Finding the biaxial strain in the (001) plane that gives Fe3Ni (C2/m) a chosen net spin moment per atom

We want the net spin moment per atom of Fe3Ni (C2/m) at 1.783 μB, within 0.007 μB. Calculations with PBEsol in VASP tell us which biaxial strain in the (001) plane achieves this. Here the calculation accepts only a few settings, namely -1.6, -0.8, +0.8 and +1.6 %.

The first run, at +1.6 %, gives 1.936 μB.

Our first choice is the setting at one end of the range, and the result is too high. Only one side is left to search. We continue with -0.8 %, which gives 1.812 μB.

A linear estimate from the last two runs points to about -1.36 %. We run at -1.6 %, the closest setting we have, and get 1.786 μB.

With this value inside the tolerance, the search is complete after three runs.